The question is which of these 15 crystals that contain nitrogen has a density of states near the Fermi level of 0.10 states/eV per atom, within 0.02 states/eV per atom. The density of states near the Fermi level is calculated with optB88-vdW in VASP, one candidate at a time.

Earlier calculations already provide the mean nearest-neighbour distance of all candidates:

```
candidate,structure,mean nearest-neighbour distance (Å)
HfTi2N3,I4/mmm,2.1091
ScN,rock salt,2.2524
GaBiN2,R-3m,2.3035
Ga2AsN,R3m,2.1149
TiMoN,I4_1md,2.0765
TaWN2,P4/mmm,2.1950
V2CN,P-6m2,1.9771
Al2B2SbN3,P-6m2,2.1852
Al2InAsN2,P3m1,2.0771
AgS2N,Imm2,1.7854
TiNbN2,I4_1/amd,2.1368
Hf3TiN4,P4/mmm,2.1957
Pb2NCl,R-3m,2.7335
Hf3TaN4,P4/mmm,2.2341
CrMoN2,P6_3/mmc,2.0715
```

Earlier results for crystals that contain nitrogen show that those with a larger mean nearest-neighbour distance mostly have a lower density of states near the Fermi level. That guides the choice of the next candidate.

First up is CrMoN2. Its density of states near the Fermi level comes out at 0.66 states/eV per atom.

The last result lies above the target. Going to a larger mean nearest-neighbour distance, the choice is Pb2NCl with 2.7335 Å, giving 0.11 states/eV per atom.

With 0.11 states/eV per atom, Pb2NCl meets the target, reached in two runs.